At which pressure does LiZnN (half-Heusler) have a band gap of 1.95 eV, to within 0.03 eV? We address this with HSE03 calculations in VASP 6.6.1. Structural relaxation was done separately, using PBEsol. Only the settings 0, 5, 10 and 15 GPa were available for the runs.

Run one is at 0 GPa, with a result of 1.76 eV. Since the first setting lies at one end of the range, a result that is too low leaves only one side open. The search moves to 5 GPa. This run gives 1.94 eV. The result falls within the tolerance. In total, the search took two runs.